Goal: find the strain along [001] under uniaxial stress at which the transverse strain of Si9Sn (I-4m2) equals −0.307 % to within 0.030 %. Method: PET-MAD-S 1.6 calculations in UPET 0.3.1. Runs can be done at -1, -0.5, +0.5 and +1 %, and at no other setting.

We start at −1 %. The result is 0.284 %. At this point the result is too high. It is known that a crystal that is stretched in one direction usually shrinks across it. Applying this, the next setting is +0.5 %, and the run gives −0.173 %. A straight line through the last two runs reaches the target at about +0.94 %. The nearest available setting is +1 %, and it gives −0.321 %. This is within the tolerance, so the search ends.

All runs from this section are collected in the following table, in the order they were carried out.

| strain (%) | transverse strain (%) |
|---|---|
| −1 | 0.284 |
| 0.5 | −0.173 |
| 1 | −0.321 |